I looked for a crystal among 12 crystals that contain selenium with an effective electron mass of 0.352 mₑ, give or take 0.020 mₑ. Each candidate was calculated in turn with PBEsol+D3 in SIESTA 5.4.2.

For each candidate, the minimum direct gap from earlier calculations is as follows.

```
candidate          minimum direct gap (eV)
Zn3SeS2 (I-4m2)                      2.082
Al2SeS (P6_3mc)                      2.239
In3Se2S (Cm)                         0.373
Mg2HgSe2S (I-4m2)                    1.274
CaSe (rock salt)                     3.040
InBiTeSe2 (R3m)                      1.059
Al4Te2SeS (P3m1)                     1.145
Cu2Se (Pn-3m)                        1.715
Cd3SeS2 (I-4m2)                      1.025
Zn3Te2Se (P3m1)                      0.708
MgZnSe2 (R3m)                        1.806
Zn2HgSe2S (I-4m2)                    0.613
```

In earlier results for crystals that contain selenium, the effective electron mass is mostly larger when the minimum direct gap is larger. This trend guides the choice.

I began with Zn3SeS2 and got 0.157 mₑ.

To bring the value up I chose CaSe, with a larger minimum direct gap (3.040 eV). It gives 0.350 mₑ.

That matches the target of 0.352 mₑ within the tolerance, so this crystal is the one, found after two runs.